Selecting a candidate by electron affinity from films that contain chlorine

Using VASP with PBEsol, 11 films that contain chlorine are screened one at a time for an electron affinity of 3.296 eV, within 0.100 eV.

For each candidate, the band gap is already known from earlier calculations:

```
candidate           crystal structure                     film  band gap (eV)
Cs5Br4Cl(100)                    I4/m                   11.3 Å          4.096
RbCl(001)                   rock salt                   13.1 Å          4.799
Mg2AsCl(11-20)                    R3m                    4.4 Å          1.645
K2PtCl6(110)                    Fm-3m                   10.3 Å          1.772
LaClO(100)                     P4/nmm                    8.1 Å          4.244
Li2Ag2BrCl3(11-20)                R3m                    9.5 Å          2.305
Li2HCl(11-20)                    R-3m                   15.0 Å          3.671
LiAgCl2(110)                   P4/mmm                    8.0 Å          1.260
CuAgBrCl(11-20)                  P3m1                    4.0 Å          1.492
Cu2Ag3Cl5(110)                      –  10 Å, Cu at the surface          0.570
Al2Ga2P2NCl3(100)                   –   10 Å, N at the surface          2.115
```

Within films that contain chlorine, the band gap and the electron affinity have tended to move in opposite directions: those with a larger band gap mostly have a smaller electron affinity. This informs the choice. Run 1: RbCl(001), with 1.250 eV. With the result too low, the search moves to Li2Ag2BrCl3(11-20), whose band gap is 2.305 eV, a smaller value. It yields 3.929 eV. The value is above target. A larger band gap should help, so Li2HCl(11-20) (band gap 3.671 eV) was run next and gives 1.775 eV. Search status: closed without a match. Based on the results so far and the rule guiding the search, the wanted crystal should have a band gap between 2.305 eV and 3.671 eV. None of the untried candidates falls in that range. The closest result was that of Li2Ag2BrCl3(11-20), at 3.929 eV.